This search looks for the strain along [001] under uniaxial stress that gives NaCl (rock salt) a volume per atom of 22.17 Å³, with a tolerance of 0.02 Å³. All runs use PBEsol in VASP 6.6.1. Runs are available only at -1, 0, +1 and +2 %.

The run at 0 % comes first and gives 21.89 Å³. It is known that stretching a crystal usually gives it more volume. The value so far being too low, +1 % was chosen next and gave 22.03 Å³. By a straight line through the two latest values, the target lies at about +2.0 %. At +2 %, the nearest setting, the result is 22.18 Å³. This meets the target of 22.17 Å³ within the tolerance, and the search stops after three runs.

The following table gives every run described above, in order of execution.

\begin{tabular}{lr}
\hline
strain (\%) & volume per atom (Å³) \\
\hline
0 & 21.89 \\
1 & 22.03 \\
2 & 22.18 \\
\hline
\end{tabular}